At which uniaxial strain along x does the volume per atom of CdGa2Te4 (I-4) reach 31.4 Å³, within 0.1 Å³? This section answers the question with PBEsol calculations in the unnamed plane-wave code. Calculations are available only at 0, +0.75, +1.5 and +2.25 %.

At +2.25 %, the starting point, the value is 32.1 Å³. So far the value is too high. It is known that stretching a crystal usually gives it more volume. The next run accordingly used +0.75 % and obtained 31.6 Å³. A straight line through the last two runs reaches the target at about +0.15 %. The nearest available setting is 0 %, which gives 31.4 Å³. The result is close enough to 31.4 Å³ to lie within the tolerance, so the search stops here.